The search asks which of 12 crystals that contain boron has a minimum direct gap of 3.8 eV, within 0.2 eV. The minimum direct gap is calculated with PBE in VASP, one candidate at a time. Earlier calculations supply the volume per atom of the candidates, and the table below gathers these values.

```
candidate        volume per atom (Å³)
Al2B3P5 (R3m)                    15.2
NaBF4 (Cmcm)                     12.6
LaAl2BO6 (R32)                   10.3
Y2ScBN4 (Pmm2)                   14.0
AlInB2N4 (Pm)                    10.5
Al3BP4 (P-43m)                   18.3
Sc2BN3 (P6_3mc)                  12.0
GaBO3 (R-3c)                      8.9
AlB2N3 (R3)                       7.5
AlGa2BP4 (Pm)                    18.3
AlB2P3 (P3m1)                    14.5
Al2B3P5 (C2)                     15.0
```

For crystals that contain boron, earlier results show that the volume per atom and the minimum direct gap mostly move in opposite directions, with a larger volume per atom usually meaning a smaller minimum direct gap. This pattern guided which candidates were tried.

For Y2ScBN4, the first crystal tried, the result is 0.3 eV.

The result is too low. A crystal with a smaller volume per atom is chosen next, namely GaBO3, with 8.9 Å³, and the calculation gives 3.8 eV.

With this the search ended, since this crystal meets the target of 3.8 eV, after two runs in total.